The question is which thickness of a film with (010) faces brings the mean nearest-neighbour distance of Ag2S (Cmcm) to 2.402 Å, within 0.002 Å. Runs with r2SCAN in VASP 6.6.1 are used to find it. Only the settings 3.5, 6.9, 10.4 and 13.9 Å are accessible in the calculations.

At 3.5 Å, the result is 2.391 Å. The first run was made at an extreme setting. Its result was too low. This left only the settings on one side as candidates. The next choice was 10.4 Å, which gave 2.415 Å. The target falls between the values obtained at 3.5 Å and 10.4 Å. A run at 6.9 Å, which lies in between, gives 2.403 Å. This value is within the tolerance. The search ends after three runs.